### Which of the crystals of space group Cm has the wanted volume per atom?

Our goal is a volume per atom of 12.83 Å³, within 0.50 Å³, among 13 crystals of space group Cm. We compute the volume per atom of one candidate after another with MACE-MPA-0 in MACE.

Our starting point is the mean atomic mass of each candidate, listed below.

```
candidate     mean atomic mass (u)
ZnAlGa3CdO8                  38.71
AlGaIn3As3N2                 69.39
HfTi2Nb3CN5                  52.92
ZrTiCu2                      66.55
AlGa5N6                      38.30
Si3Ge13                      64.28
Y2SiSnO7                     39.69
Na3LiC2O6                    16.33
Ga3InN4                      47.50
Al3BN4                       18.47
Zr4Si5Ge3                    60.27
GePb3TeSe3                  132.34
Al5AsP2N2                    29.98
```

Earlier results for crystals of space group Cm show that those with a higher mean atomic mass mostly have a larger volume per atom. We use this to guide the choice.

The first candidate is GePb3TeSe3. It gives 31.05 Å³. We need a lower value, so we choose Y2SiSnO7, with a lower mean atomic mass of 39.69 u. Its result is 14.77 Å³. A straight line through the last two results puts the target at a mean atomic mass of about 28.65 u. Of the candidates left, Al5AsP2N2 comes nearest (29.98 u), and it gives 16.27 Å³. Against the rule of thumb, Al5AsP2N2 leaves us further from the target, which shows the limits of the mean atomic mass as a guide. Since the value lies above the target, we move to a lower mean atomic mass and take Na3LiC2O6, at 16.33 u. It yields 12.41 Å³. With this crystal the search is complete after four runs, since it is the one we are looking for.